## Search over pressure for a target band gap of ScCl3 (R-3)

The aim was to find the pressure at which the band gap of ScCl3 (R-3) reached 3.4 eV, within 0.1 eV. This was answered with r2SCAN+rVV10 calculations in the unnamed code. Only the settings 0, 1.8, 4.2, 9, 18, 30, 45 and 60 GPa were available for the runs.

A first run at 0 GPa gave 4.1 eV. After the first run at an extreme setting gave a value that was too high, the search was limited to settings on one side. The result for 9 GPa was 3.4 eV. This was within the tolerance, and the search ended after two runs.